At what share of Mo replaced by W does the mean nearest-neighbour distance of HfTa2Mo3C6 (Pm) reach 2.1918 Å within 0.0005 Å? Runs with PET-OMat-S in UPET settle this. Calculations are available only at 0, 33.3, 66.7 and 100 %, so the answer must be chosen from these settings.

The search begins at 33.3 % with a value of 2.1857 Å. The value is below the target. As a single point gives no direction, the next run is at 100 %, which yields 2.1915 Å. With this result inside the tolerance, the search stops.